The aim is to determine at which strain along [010] under uniaxial stress the volume per atom of MnFe2Ni7Pd2 (Pmm2) reaches 12.09 Å³, within 0.01 Å³. This is addressed with calculations at the PBE level in VASP 6.6.1. Calculations are available only at -1.6, -0.8, 0, +0.8 and +1.6 %.

The search begins at −1.6 %, where the result is 12.01 Å³. Stretching a crystal usually gives it more volume, as is known. As the value so far is too low, the search continues with 0 %, which produces 12.06 Å³.

A linear estimate from the last two runs places the target at about +0.96 %. The run is made at +0.8 %, the nearest available setting, and gives 12.09 Å³. This is within the tolerance of the target, and the search ends here.